### Searching crystals of two elements for a given minimum direct gap

Among 10 crystals of two elements, we seek a minimum direct gap of 1.689 eV, allowing a deviation of 0.080 eV. Calculations with optB86b-vdW in VASP proceed one candidate at a time. Each candidate comes with a known mean atomic mass, listed here.

```
candidate    structure  mean atomic mass (u)
SiC                 Cm                    20
SnO2              Fddd                    50
LiCl         CsCl type                    21
MoSe2              R3m                    85
GaAs          wurtzite                    72
SnS2         CdI2 type                    61
CdTe       zinc blende                   120
WS2           P6_3/mmc                    83
SiC2             P-3m1                    17
BaSe3          P-42_1m                    94
```

The choice of the next candidate follows a trend seen in earlier results for crystals of two elements: a higher mean atomic mass mostly comes with a smaller minimum direct gap. We take SiC2 first and obtain a minimum direct gap of 2.234 eV. Since the result exceeds the target, the next candidate has a higher mean atomic mass. We take LiCl (21 u) and find 5.227 eV. The rule of thumb fails for LiCl, whose result lies further from the target. The mean atomic mass therefore does not determine everything, and we carry on. Since the result exceeds the target, the next candidate has a higher mean atomic mass. We take CdTe (120 u) and find 0.563 eV. From a linear estimate through the last two points, the target requires a mean atomic mass near 96 u. The nearest remaining candidate is BaSe3, at 94 u, which gives 1.070 eV. The last two results, joined by a straight line, point to a mean atomic mass of about 62 u. Of the candidates left, SnS2 (61 u) comes closest, and its calculation returns 1.644 eV. This is the crystal the search looks for, and the search ends after five runs.